# A search over the share of N replaced by C for a given formation energy of Zr7HfN8 (C2/m)

For Zr7HfN8 (C2/m), the question was which share of N replaced by C would bring the formation energy to -1.9572 eV/atom, within 0.0500 eV/atom. Runs with PBE in SIESTA 5.4.2 were made to settle it. Only 0, 37.5, 62.5, 75 and 100 % were open to calculation, so the answer had to be chosen from among these values.

At 62.5 %, the first calculation gave -1.3949 eV/atom. Too high, but one run alone did not reveal which way to move. A run at 100 % followed and gave -0.9746 eV/atom. According to a straight line through the two latest points, the target lay near 12 %. A run at 0 %, as close to this as possible, gave -1.9635 eV/atom. The result was close enough to -1.9572 eV/atom, within the tolerance, and the search stopped here.

The following table summarises the runs in the order in which they were done.

| share replaced (%) | formation energy (eV/atom) |
|---|---|
| 62.5 | -1.3949 |
| 100 | -0.9746 |
| 0 | -1.9635 |